The strain normal to the plane of AgCl (rock salt) should come to -4.01 %, give or take 0.50 %. We vary the biaxial strain in the (110) plane and compute the strain normal to the plane with PBE+D3(BJ) in CP2K. Calculations exist for -3, -1.5, +1.5 and +3 % and for no other settings.

The first run, at +1.5 %, gives -2.20 %. The current value is too high, and a crystal that is stretched in a plane usually gets thinner across it. We therefore try +3 % and get -4.25 %. This lies within the tolerance of the target. The search took two runs.